**Thickness of a film with (100) faces needed to reach a target work function in NbReSi4 (C2/m)**

The task is to find the thickness of a film with (100) faces at which NbReSi4 (C2/m) has a work function of 4.49 eV, to within 0.03 eV. The calculations use PBE in Quantum ESPRESSO 7.5. The data set covers the settings 4, 7.9, 11.9 and 15.8 Å and no others.

We begin at 15.8 Å, where the calculation gives 5.08 eV. The search began at one boundary of the settings, where the value proved too high. Moving to the only side left, it tries 7.9 Å and finds 4.84 eV. Since the last step helped but fell short, we move further, to 4 Å, where the value is 4.51 eV. The run at 4 Å gives 4.51 eV, which meets the target. In total the search needed three runs.

The table below lists every run described above, in the order in which it was carried out.

| thickness (Å) | work function (eV) |
|---|---|
| 15.8 | 5.08 |
| 7.9 | 4.84 |
| 4 | 4.51 |